### Reaching a target uniaxial stress in Sc5InN6 (P2/m) by varying the strain along [010] under uniaxial stress

The question: at which strain along [010] under uniaxial stress does the uniaxial stress of Sc5InN6 (P2/m) reach 6.944 GPa, within 0.700 GPa? Calculations with MACE-MPA-0 in MACE answer it. Runs are available only at -2, -1, +1 and +2 %.

At −2 %, the first run yields −7.771 GPa.
So far the value is too low. We know that more stretching needs more tensile stress. The search therefore moves to −1 %. The result is −3.760 GPa.
Draw a straight line through the last two results. It meets the target near +1.7 %. We run the nearest setting, +2 %, and get 6.850 GPa.
So +2 % is the answer: it gives 6.850 GPa. The search used three runs.